Among 11 crystals that contain lanthanum, one with a density of states at the Fermi level of 0.93 states/eV per atom is sought. The tolerance is 0.02 states/eV per atom. Candidates are calculated one after the other with PBE in VASP.

Each candidate already has a calculated volume per atom. The values are as follows.

| candidate | volume per atom (Å³) |
|---|---|
| LaFeBiO (P4/nmm) | 21.5 |
| LaB5C (P4mm) | 9.8 |
| LaInPtSi2 (Pmm2) | 20.6 |
| LaAgO2 (P-6m2) | 18.4 |
| La2ZnNiS6 (R-3) | 20.0 |
| LaCuO2 (P3m1) | 17.0 |
| La2In3Sn2Pb (Pmmm) | 28.2 |
| La2AlRuO6 (P4/mmm) | 11.8 |
| LaY2TiO6 (P3m1) | 13.5 |
| LaNbSi2 (Pmn2_1) | 19.9 |
| La3ScAg4 (Im-3m) | 26.2 |

Among crystals that contain lanthanum, a larger volume per atom mostly goes with a higher density of states at the Fermi level. Earlier results show this. The choice of candidate follows from it.

1. LaB5C is calculated first. Its density of states at the Fermi level is 0.21 states/eV per atom.
2. The result is too low. Next comes La3ScAg4, with a larger volume per atom of 26.2 Å³. Its value is 0.93 states/eV per atom.

It matches the target of 0.93 states/eV per atom. The search stops after two runs.